Which of 10 crystals of space group Pmn2_1 has a formation energy of −0.6042 eV/atom, within 0.0800 eV/atom? We calculate the formation energy with PBEsol in Quantum ESPRESSO 7.5, one candidate at a time.

For each candidate, the volume per atom is already known from previous calculations. The table collects these values.

```
candidate,volume per atom (Å³)
Al2SbAs,25.8
SiGeO4,8.6
SnGeSiC,16.8
PtIrSi2,14.4
Ti2NiPtSi2,13.7
Mn2AsP,12.6
Li3VO4,10.5
FeHO2,6.8
CoPdGe2,14.3
VSnO4,12.1
```

Among crystals of space group Pmn2_1, a larger volume per atom mostly goes with a higher formation energy, as earlier results show. The search uses this relation to choose its candidates.

The search starts with SnGeSiC. Its formation energy is 0.1843 eV/atom. Too high a value calls for a smaller volume per atom. With 12.1 Å³, VSnO4 fits, and its calculation yields −1.9709 eV/atom. The last two results, joined by a straight line, point to a volume per atom of about 15.1 Å³. Of the candidates left, PtIrSi2 (14.4 Å³) comes closest, and its calculation returns −0.7879 eV/atom. After three runs, the search ends without a match. The results so far, together with the rule that guides the search, place the wanted crystal at a volume per atom between 14.4 Å³ and 16.8 Å³, but none of the untried candidates falls in that range. The closest result belongs to PtIrSi2, at −0.7879 eV/atom.